# Which of the crystals of space group P4/mmm that contain iron has the wanted Fermi velocity

Which of 11 crystals of space group P4/mmm that contain iron comes to a Fermi velocity of 4.4 ×10⁵ m/s, within 0.1 ×10⁵ m/s, is found by calculating the candidates one after another with PBEsol in Quantum ESPRESSO.

Earlier calculations already provide the mean nearest-neighbour distance of each candidate, as listed below.

\begin{tabular}{lr}
\hline
candidate & mean nearest-neighbour distance (Å) \\
\hline
HfFe2W & 2.595 \\
FeCo2Pt & 2.564 \\
FePt & 2.657 \\
V2MnFe & 2.450 \\
Nb2CrFe & 2.633 \\
Mn2FeNi & 2.432 \\
FeSi2 & 2.335 \\
FeCo2Pd & 2.554 \\
CrFe3 & 2.421 \\
NbZn2Fe & 2.607 \\
Fe2PdPt & 2.647 \\
\hline
\end{tabular}

Previous results for crystals of space group P4/mmm that contain iron point to a pattern. Those with a larger mean nearest-neighbour distance tend to have a higher Fermi velocity, and this pattern steers the search.

Starting with FeCo2Pt, we find a Fermi velocity of 3.3 ×10⁵ m/s. The last result lies below the target, which calls for a larger mean nearest-neighbour distance. The candidate FePt, at 2.657 Å, yields 5.2 ×10⁵ m/s. A straight line through the last two results puts the target at a mean nearest-neighbour distance of about 2.618 Å. Of the candidates left, NbZn2Fe comes nearest (2.607 Å), and it gives 4.4 ×10⁵ m/s. The calculation for NbZn2Fe gives 4.4 ×10⁵ m/s, close enough to 4.4 ×10⁵ m/s, and the search ends after three runs.